Runs with MACE-MPA-0 in MACE are used to find the biaxial strain in the (001) plane at which Fe3Ni8Pt (Pmmm) has a strain normal to the plane of -1.5 %, to within 0.3 %. Calculations are available only at the following settings: -3, -1.5, +1.5 and +3 %.

A first calculation at +3 % gives -3.4 %. It is known that a crystal that is stretched in a plane usually gets thinner across it. With the current value too low, the next run therefore uses +1.5 % and returns -1.6 %. This is within the tolerance, and the search ends after two runs.